At which biaxial strain in the (001) plane does the minimum direct gap of PtS (P4_2/mmc) come to 0.546 eV, within 0.002 eV? This was answered with PBEsol calculations in Quantum ESPRESSO. Runs were possible only at -1.5, -0.75, 0, +0.75 and +1.5 %.

The first run, at 0 %, gave 0.521 eV. Since the result was too low and the direction was not yet known, a run at +0.75 % was added. It returned 0.538 eV. Since the last step had not gone far enough, the search continued to +1.5 %, which gave 0.550 eV. The target, 0.546 eV, was bracketed by +0.75 % and +1.5 % but not reached within the tolerance by either. Of the two, +1.5 % was closer and gave 0.550 eV. On a straight line between the results, the target fell at about +1.25 %.